Which of 14 crystals that contain bismuth has a density of states near the Fermi level of 0.39 states/eV per atom, to within 0.02 states/eV per atom, is determined by calculating one candidate after another with r2SCAN in the unnamed plane-wave code. The crystal structures were relaxed beforehand with PBEsol.

For all candidates, the mean atomic mass is available beforehand. The values are listed below.

| candidate | mean atomic mass (u) |
|---|---|
| Zn2Ni2BiAs (P4mm) | 88.67 |
| La2AlBiO6 (P4/mmm) | 60.98 |
| Ag3AuBi3Sb (Pmm2) | 158.66 |
| HfZnBi (P4/mmm) | 150.95 |
| BiFeO3 (R3c) | 62.56 |
| Ti3Nb3Bi2 (R32) | 105.03 |
| Ni4BiAs3 (Imm2) | 83.56 |
| PrBi2IO4 (P4/mmm) | 93.72 |
| MnCdBi2 (P4/nmm) | 146.33 |
| CaMnBi2 (P4/nmm) | 128.24 |
| MnCrBi2 (Pnnm) | 131.22 |
| GaFe2BiO6 (R3) | 48.64 |
| In2Co3Cu3Bi2 (Pmm2) | 101.50 |
| KCrBiO3 (Imm2) | 58.01 |

For crystals that contain bismuth, a higher mean atomic mass has been found in earlier results to go mostly with a higher density of states near the Fermi level, and the selection was guided accordingly.

1. For GaFe2BiO6, the first candidate, the density of states near the Fermi level is calculated to be 0.32 states/eV per atom.
2. As the value falls short of the target, a candidate with a higher mean atomic mass is chosen, namely KCrBiO3 (58.01 u), which yields 0.27 states/eV per atom.
3. The result for KCrBiO3 moved away from the target, contrary to the rule of thumb, so the mean atomic mass alone does not determine the outcome. The search is continued. Since the value is too low, the search moves to a higher mean atomic mass. For Ni4BiAs3, with 83.56 u, 0.40 states/eV per atom is obtained.

As this value lies within the tolerance of the target, the search among the crystals was concluded with this candidate.